Selection among crystals that contain selenium by band gap

The task is to find which of 14 crystals that contain selenium has a band gap of 0.56 eV, within 0.06 eV. The band gap is calculated for one candidate at a time with PBE in SIESTA. Values of formation energy for the candidates, as obtained in earlier calculations, are collected below.

| candidate | formation energy (eV/atom) |
|---|---|
| ZnSnTeSe (P3m1) | -0.3125 |
| MgZn2HgSe2S2 (P1) | -0.7420 |
| BaLi2SnSe4 (P-42c) | -1.0859 |
| HgPb4SeS4 (Cm) | -0.5462 |
| Pb2SeS (Pmm2) | -0.6197 |
| Cd5TeSe3S (Imm2) | -0.5501 |
| Ge3Se2S (Immm) | -0.2607 |
| Mg5PbSe6 (P3m1) | -1.1168 |
| TiCrSe2 (P-3m1) | -0.7228 |
| W2MoSe9 (Cmmm) | 0.1729 |
| Mg7ZnTeSeS6 (Cm) | -1.2472 |
| MgMnSe2 (Cm) | -0.8586 |
| Sn2Pb2Te2SeS (Pm) | -0.4492 |
| FeCuSe2 (P3m1) | -0.0348 |

Earlier results for crystals that contain selenium show that those with a higher formation energy mostly have a smaller band gap. This guides the choice of candidates.

Mg5PbSe6 is calculated first. Its band gap is 1.62 eV. This is above the target, so a crystal with a higher formation energy is taken next: ZnSnTeSe, with a formation energy of -0.3125 eV/atom. It gives 0.49 eV. A linear estimate from the last two results puts the target near a formation energy of -0.3623 eV/atom. The nearest remaining candidate is Sn2Pb2Te2SeS (-0.4492 eV/atom), which yields 0.33 eV. The result for Sn2Pb2Te2SeS moved away from the target, contrary to the rule of thumb, so the formation energy alone does not determine the outcome. The search continues. With the value too low, the next choice is Cd5TeSe3S, whose formation energy of -0.5501 eV/atom is lower. The calculation gives 0.50 eV. This meets the target within the tolerance, and the crystal sought is thus identified.